Using the unnamed code at the r2SCAN level, I search 11 films that contain oxygen for an ionisation energy of 7.3 eV, with a tolerance of 0.1 eV, calculating one candidate at a time. For each candidate, earlier calculations provide the band gap, which I list below.

```
candidate         crystal structure                    film  band gap (eV)
KLaTiO4(100)                 P4/nmm                   5.7 Å           2.76
LaAlO3(11-20)                  R-3c                   5.4 Å           4.15
ThSiO4(110)                       –  13 Å, O at the surface           4.82
LiNbO2(11-20)              P6_3/mmc                   5.7 Å           0.20
Al2O3(001)                     C2/m                  11.0 Å           3.60
CaSO4(100)                     Cmcm                  10.5 Å           6.42
Ag2SeO4(001)                   Fddd                   9.4 Å           1.25
ScGaCu2O4(11-20)              P-3m1                   4.6 Å           1.05
ZnAlNO(100)                  Pca2_1                  13.7 Å           2.16
Lu4S5O(100)                      C2                  14.7 Å           2.91
SrTiO3(100)                  I4/mcm                  11.1 Å           2.92
```

I guide the selection by a trend seen in earlier results for films that contain oxygen: a larger band gap mostly comes with a higher ionisation energy. For the first candidate, Al2O3(001), the calculation gives 6.9 eV. Too low. A crystal with a larger band gap comes next, namely LaAlO3(11-20) at 4.15 eV, which gives 5.9 eV. LaAlO3(11-20) does not follow the rule of thumb, indicating that factors other than the band gap also count. Since the value is too low, the next candidate should have a larger band gap. I take CaSO4(100) (6.42 eV), which yields 7.8 eV. The value lies above the target, so I select ThSiO4(110), with a smaller band gap of 4.82 eV. I find 7.3 eV. ThSiO4(110) reaches the target with 7.3 eV, after four runs in total.